At which thickness of a film with (010) faces does the surface energy of Ti3SeS2 (Cm) come to 1.761 J/m², within 0.010 J/m²? This is determined with PBEsol in the unnamed code. Calculations are available for 4.9, 6.5, 8.2 and 9.8 Å only.

At 4.9 Å, the first run yields 1.592 J/m². Since the value at the extreme setting was already too low, the search is limited to the settings on one side. 8.2 Å is tried next and gives 1.758 J/m². The target of 1.761 J/m² is met within the tolerance, and the search is stopped.